We look for a density of states near the Fermi level of 0.398 states/eV per atom, within 0.020 states/eV per atom, among 8 crystals of space group P6_3/mmc that contain carbon. Each candidate is calculated separately. The method is WC, the program SIESTA 5.4.2. The atomic positions and cells had been relaxed with PBEsol before these runs.

For each candidate we already know the mean atomic mass:

| candidate | mean atomic mass (u) |
|---|---|
| Zr2RuC | 73.88 |
| Nb2AlC | 56.20 |
| Nb2InC | 78.16 |
| V2PC | 36.22 |
| Zr2MoC | 72.60 |
| Nb2GaC | 66.89 |
| Zr2HfC | 93.24 |
| HfNb2C | 94.08 |

Earlier results hold a useful hint for crystals of space group P6_3/mmc that contain carbon. Those with a higher mean atomic mass tend to have a higher density of states near the Fermi level. So the mean atomic mass guides the search.

The search begins with Nb2InC, which gives 0.438 states/eV per atom.

This is too high. So we pick a crystal with a lower mean atomic mass: Zr2RuC, with 73.88 u. It gives 0.678 states/eV per atom.

Against the rule of thumb, Zr2RuC takes us away from the target. The mean atomic mass is not the only factor. The search continues. Since we are above the target, we look for a lower mean atomic mass. For Nb2AlC it is 56.20 u, and the result is 0.397 states/eV per atom.

So this is the crystal we were looking for.